How the share of Ge replaced by Si controls the lattice parameter a of ZrGe3O8 (P2/m)

For ZrGe3O8 (P2/m), the lattice parameter a depends on the share of Ge replaced by Si. The aim is a lattice parameter a of 4.416 Å, within 0.010 Å. We calculate it with PBEsol in VASP. The choice of setting is limited. A run can be made at 0, 33.3, 66.7 and 100 % only.

We begin at 100 %. The result is 4.340 Å. The value from the first run is too low. That run used the outermost setting, so nothing lies further in that direction. We therefore turn to 66.7 %, and obtain 4.420 Å. That value falls within the tolerance, and the search stops here. By interpolation, the setting for exactly 4.416 Å is about 68.4 %.